# Searching crystals of space group Cm for a target mean nearest-neighbour distance

Sought: a crystal among 16 crystals of space group Cm with a mean nearest-neighbour distance of 1.97 Å, to within 0.04 Å. Calculations use LDA in CP2K, one candidate after another. The mean atomic mass of each candidate is already known:

| candidate | mean atomic mass (u) |
|---|---|
| Bi2Sb2Te5S | 133 |
| TiMoSnTe6 | 114 |
| MgCdTe2 | 98 |
| AlCuBr2Cl2 | 54 |
| Hg4Se3S | 134 |
| Si7Ge3C2 | 37 |
| GaIn3Sb2As2 | 101 |
| TiSn2Se2S4 | 63 |
| Si7GeSn4 | 62 |
| AlIn4AsP4 | 69 |
| Si3GeC2 | 30 |
| Al2B3PN4 | 17 |
| AlGa5In2As8 | 75 |
| GaIn4BP6 | 60 |
| Si5GeSnC3 | 37 |
| BiSbI | 153 |

Among crystals of space group Cm, a higher mean atomic mass mostly goes with a larger mean nearest-neighbour distance, according to earlier results. The choice of candidate follows this.

The search starts with MgCdTe2, which gives 2.78 Å.

That is too high, so a crystal with a lower mean atomic mass comes next: Si3GeC2, with 30 u. It gives 1.95 Å.

Its result matches the target of 1.97 Å within the tolerance, and the search stops after two runs.